**BaO (rock salt): adjusting the pressure to match a given minimum direct gap**

The task: find the pressure at which BaO (rock salt) has a minimum direct gap of 1.671 eV, give or take 0.020 eV. Each trial is a PBEsol+D3(BJ) calculation run in PySCF. Keep in mind that the geometries come from an earlier relaxation with r2SCAN. Only the settings 0, 2, 4 and 8 GPa are open to us, so we work with these.

Our first try is at 0 GPa, and it comes out at 1.860 eV. We began at one end of the range and got a value above the target. The search can only continue in one direction now. Trying 2 GPa gives 1.758 eV. Drawing a straight line through the last two points, we expect the target near 3.7 GPa. We run the closest setting, 4 GPa, and get 1.661 eV. The result falls within the tolerance, so the search is finished after three runs.